For GeSnO4 (Cmmm), runs with SevenNet-l3i5 in SevenNet search for the pressure that brings the lattice parameter b to 6.5411 Å, within 0.0050 Å. At settings other than 0, 2.5, 5 and 7.5 GPa, no runs can be done.

Starting at 0 GPa yields 6.6442 Å. It is known that pressure usually shortens the lattice parameters. With the current value too high, that points to 2.5 GPa, and the run there gives 6.6074 Å. By a linear estimate, the target lies at about 7.0 GPa. Running at the nearest setting, 7.5 GPa, yields 6.5429 Å. This falls within the tolerance, so the search for 6.5411 Å ends with three runs.